We seek the thickness of a film with (110) faces at which Li3ICl2 (I4/mmm) has a minimum direct gap of 5.172 eV, to within 0.010 eV, and we use PBEsol in VASP 6.6.1 to find it. Our calculations admit no settings other than 5.5, 8.2, 11 and 13.7 Å.

The first run, at 11 Å, gives 4.924 eV.

Too low a value and only one run leave the direction open. A second calculation at 8.2 Å returns 4.969 eV.

We continue in the same direction, since the last step does not go far enough, and run at 5.5 Å. This gives 5.177 eV.

Here the result reaches the target of 5.172 eV within the tolerance, and the search ends.